## Adjusting the biaxial strain in the (11-20) plane to reach a wanted mean nearest-neighbour distance in YAgO2 (P6_3/mmc)

Problem: at which biaxial strain in the (11-20) plane does the mean nearest-neighbour distance of YAgO2 (P6_3/mmc) reach 2.0735 Å, within 0.0010 Å? We answer this with calculations using PBEsol in VASP 6.6.1. Only the settings -1.5, -1, -0.5 and 0 % are available for the calculations.

At 0 %, the calculation gives 2.0897 Å. We have a value that is too high. It is known that stretching a crystal usually moves its atoms apart. That points the search toward -1 %. With -1 % we obtain 2.0742 Å. The result agrees with the target 2.0735 Å within the tolerance. We stop after two runs.